# Finding the biaxial strain in the (0001) plane that gives Si3Ge5 (P3m1) the wanted mean nearest-neighbour distance

This part looks for the biaxial strain in the (0001) plane that gives Si3Ge5 (P3m1) a mean nearest-neighbour distance of 2.4747 Å, within 0.0004 Å. All runs use GFN1-xTB in tblite. We can only run the calculation at 0, +0.5, +1 and +1.5 %.

Our first run is at 0 % and gives 2.4715 Å. The value so far is too low. Since stretching a crystal usually moves its atoms apart, the next setting to try is +0.5 %, which gave 2.4750 Å.

With that, the result is within the tolerance and the search is done. An interpolation between the runs suggests that exactly 2.4747 Å corresponds to about +0.457 %.